**Search over biaxial strain in the (10-10) plane for a target maximum zone-centre phonon frequency without LO shift in MgZnSeS (R3m)**

Using PBEsol in VASP 6.6.1, the biaxial strain in the (10-10) plane is varied until the maximum zone-centre phonon frequency without LO shift of MgZnSeS (R3m) lies within 1.00 cm⁻¹ of 362.92 cm⁻¹. Runs are possible at -2, -1, 0, +1 and +2 % only, so the answer has to be one of these settings.

The search begins at 0 %, with a result of 346.09 cm⁻¹.

A second run at -2 % is needed, because the value is too low and one point alone does not show the direction. It gives 363.60 cm⁻¹.

Here the target of 362.92 cm⁻¹ is met within the tolerance, after two runs in total.